Using PBEsol in SIESTA, I look for the strain along [0001] under uniaxial stress at which the volume per atom of WO3 (P6/mmm) equals 14.976 Å³, within 0.020 Å³. You can choose among -1.6, -0.8, 0, +0.8 and +1.6 %, since these are the settings at which runs can be done.

Starting at 0 %, I obtain 15.072 Å³.
With the value too high, I look at what we know: stretching a crystal usually gives it more volume. This points me to −1.6 %, and that run gives 14.861 Å³.
Drawing a straight line through the last two results, I expect the target near −0.73 %. I run the closest available setting, −0.8 %, and get 14.967 Å³.
That is close enough to 14.976 Å³, and the search ends.

Here are all of these runs in one table, in the order I carried them out.

\begin{tabular}{lr}
\hline
strain (\%) & volume per atom (Å³) \\
\hline
0 & 15.072 \\
-1.6 & 14.861 \\
-0.8 & 14.967 \\
\hline
\end{tabular}